Search for a target effective electron mass among crystals of space group P-4m2 that contain selenium

To find which of 14 crystals of space group P-4m2 that contain selenium had an effective electron mass of 0.16 mₑ (tolerance 0.01 mₑ), I calculated the effective electron mass candidate by candidate using the unnamed plane-wave code with r2SCAN.

The table below lists the band gap of each candidate, taken from earlier calculations.

<table>
<tr><th>candidate</th><th>band gap (eV)</th></tr>
<tr><td>Zr2HfTiSe8</td><td>0.327</td></tr>
<tr><td>Ga3CuP2Se2</td><td>0.849</td></tr>
<tr><td>ZnCdSe2</td><td>1.302</td></tr>
<tr><td>Al3CuP2Se2</td><td>1.199</td></tr>
<tr><td>Ga3CuAs2Se2</td><td>0.297</td></tr>
<tr><td>Zn2SeO</td><td>0.944</td></tr>
<tr><td>Ca2CdSe2F2</td><td>2.493</td></tr>
<tr><td>Al3AgAs2Se2</td><td>1.655</td></tr>
<tr><td>Sc3AgAs2Se2</td><td>1.347</td></tr>
<tr><td>MgCdSe2</td><td>2.048</td></tr>
<tr><td>Ba2CdSe2F2</td><td>2.390</td></tr>
<tr><td>LiAl3As2Se2</td><td>2.263</td></tr>
<tr><td>Sr2CdSe2F2</td><td>2.446</td></tr>
<tr><td>Cd2TeSe</td><td>0.924</td></tr>
</table>

I relied on a trend seen in earlier results for crystals of space group P-4m2 that contain selenium: a larger band gap mostly came with a larger effective electron mass.

My first pick was Ca2CdSe2F2, with a result of 0.30 mₑ. The result was above the target, so the next candidate needed a smaller band gap. I chose LiAl3As2Se2 (2.263 eV), which gave 0.36 mₑ. The step to LiAl3As2Se2 led away from the target, against expectation, so the band gap did not tell the whole story. The search continued. Since the value was too high, I went for Al3AgAs2Se2, with a smaller band gap of 1.655 eV. It came out at 0.16 mₑ. Since that was close enough to 0.16 mₑ, this crystal was the one sought.